Finding a target band gap among crystals that contain beryllium

One candidate at a time, the band gap of 9 crystals that contain beryllium is calculated with PBEsol in Quantum ESPRESSO 7.5 until one comes to 4.70 eV, within 0.20 eV. The table lists the mean nearest-neighbour distance of every candidate, taken from earlier calculations.

| candidate | mean nearest-neighbour distance (Å) |
|---|---|
| CrBeN2 (P6_3/mmc) | 1.9024 |
| BeS (wurtzite) | 2.0931 |
| BeWO4 (F-43m) | 1.6413 |
| LaBe (CsCl type) | 3.0755 |
| KBe2BO3F2 (R-3c) | 1.5934 |
| Be3CdSeS3 (P3m1) | 2.1413 |
| Be5Hg2TeS6 (R3m) | 2.1881 |
| La2YScBe4O10 (P1) | 1.7522 |
| BeFeCo2 (Heusler) | 2.3338 |

Among crystals that contain beryllium, a larger mean nearest-neighbour distance mostly goes with a smaller band gap, according to earlier results. The search uses this. The first candidate is BeS, with a calculated band gap of 3.44 eV. Since the value is below the target, a candidate with a smaller mean nearest-neighbour distance follows: CrBeN2, at 1.9024 Å. Result: 0.50 eV. With CrBeN2, the result went the wrong way, so the mean nearest-neighbour distance is not all that counts. The search goes on from here. To bring the value up, KBe2BO3F2 is taken next, with a smaller mean nearest-neighbour distance of 1.5934 Å. It gives 6.22 eV. A straight line through the last two results puts the target at a mean nearest-neighbour distance of about 1.6755 Å. Of the remaining candidates, BeWO4 comes nearest, with 1.6413 Å. It gives 4.67 eV. This is the crystal that was looked for, after four runs.